ZnSn7O8 (Cm): setting the volume per atom by strain along [100] under uniaxial stress

For ZnSn7O8 (Cm), runs with rev-vdW-DF2 in VASP search for the strain along [100] under uniaxial stress that brings the volume per atom to 16.88 Å³, within 0.02 Å³. Sampling is restricted to -2, -1, 0, +1 and +2 %, with nothing in between.

A first calculation at 0 % returns 17.08 Å³. So far the result is too high. Because stretching a crystal usually gives it more volume, the search turns to −2 %. The run there gives 16.89 Å³. This falls within the tolerance, so the search for 16.88 Å³ ends with two runs.